Calculations with PBE in VASP were used to determine the strain along [010] under uniaxial stress at which MnFe2Pt (Pmm2) attains a maximum atomic spin moment of 3.36 μB, within 0.01 μB. Within this study, runs can be made at -3, -1.5, 0, +1.5 and +3 % and at no other setting.

At 0 %, the initial calculation yields 3.39 μB. To establish a direction after this too-high value, we calculated at -1.5 %, obtaining 3.36 μB. This lies within the tolerance, and the search for 3.36 μB ended after two runs.